Searching crystals that contain magnesium for a wanted effective electron mass

Which of 14 crystals that contain magnesium has an effective electron mass of 0.26 mₑ, within 0.01 mₑ? We calculate the effective electron mass for one candidate at a time with LDA in CP2K. From earlier calculations, the minimum direct gap of each candidate is already known, and the table below lists these values.

| candidate | structure | minimum direct gap (eV) |
|---|---|---|
| MgGaInO4 | Imma | 2.135 |
| MgZnCd2S4 | R3m | 1.374 |
| Mg6ZnCdSe8 | C2/m | 0.440 |
| MgSb2O6 | C2/m | 0.995 |
| MgZn3Te2Se2 | P3m1 | 0.332 |
| MgZn3O4 | P3m1 | 1.113 |
| Mg3Te2Se | Imm2 | 1.960 |
| MgZn4CdS6 | R3m | 1.522 |
| MgPbAsP | I2_12_12_1 | 0.317 |
| MgAs2O6 | C2/m | 2.722 |
| CsMgBr3 | P6_3/mmc | 3.906 |
| Mg7HgSe2S6 | Cm | 1.751 |
| Mg4Te2SeS | P-42m | 1.772 |
| Mg2C | antifluorite | 1.936 |

Earlier results for crystals that contain magnesium show that those with a larger minimum direct gap mostly have a larger effective electron mass, and we use this to guide the choice. The first candidate is MgZn3O4, and its effective electron mass comes out as 0.20 mₑ. To bring the result up, we choose Mg4Te2SeS, whose minimum direct gap is larger at 1.772 eV. The calculation gives 0.19 mₑ. Mg4Te2SeS takes us further from the target, which the rule of thumb does not predict. The minimum direct gap alone does not decide the outcome, so the search goes on. To bring the result up, we choose MgAs2O6, whose minimum direct gap is larger at 2.722 eV. The calculation gives 0.42 mₑ. A linear estimate from the last two results places the target near a minimum direct gap of 2.061 eV. The closest remaining candidate is MgGaInO4, at 2.135 eV, which gives 0.26 mₑ. Its value matches the target of 0.26 mₑ within the tolerance, so this is the crystal the search was meant to find.